# The effective electron mass of ZrHfS4 (P-3m1) as the biaxial strain in the (0001) plane is varied

Using VASP and PBE+D3(BJ), we look for the biaxial strain in the (0001) plane at which the calculated effective electron mass of ZrHfS4 (P-3m1) equals 0.792 mₑ, allowing a deviation of 0.020 mₑ. You are limited to the settings -2.4, -1.2, 0, +1.2 and +2.4 %, and no runs can be made at values in between.

Our first run is at -1.2 %, and it comes out at 0.556 mₑ. The result falls short of the target. To find out which way to move, we need a second run, at -2.4 %, and this one gives 0.476 mₑ.

Fitting a straight line through the last two runs, we expect the target at about +2.3 %, so the next run is at +2.4 %, the nearest possible setting. It gives 0.794 mₑ. The result is within the accepted tolerance, so we can stop.